# Finding the share of Se replaced by S that gives Ti5Se4 (I4/m) a wanted density

For Ti5Se4 (I4/m), we search for the share of Se replaced by S that yields a density of 5.12 g/cm³, allowing a deviation of 0.08 g/cm³. Each trial is a calculation with PBEsol in VASP 6.6.1. Runs can be made at 0, 25, 50, 75 and 100 %, but not at values in between or beyond these.

Starting at 100 %, we obtain 4.27 g/cm³.

An extreme setting was used for the first run, and the value it produced is too low. This leaves settings on one side only, and the natural next step is 50 %. That run gives 5.12 g/cm³. This meets the target of 5.12 g/cm³ within the tolerance, and so the search is finished.